Calculations with PBEsol, performed in the unnamed plane-wave code, are used to find the pressure that brings the lattice parameter c of ScAuGe (P6_3mc) to 6.789 Å within 0.010 Å. The settings accessible to the calculations are restricted to 0, 2.5, 5 and 10 GPa.

The first calculation, at 2.5 GPa, gives 6.713 Å.

The last value was found to be too low. This points to the side of 0 GPa, because pressure usually shortens the lattice parameters, and a value of 6.785 Å was obtained with that setting. The value of 6.785 Å at 0 GPa lies within the tolerance, so the search is concluded after two runs.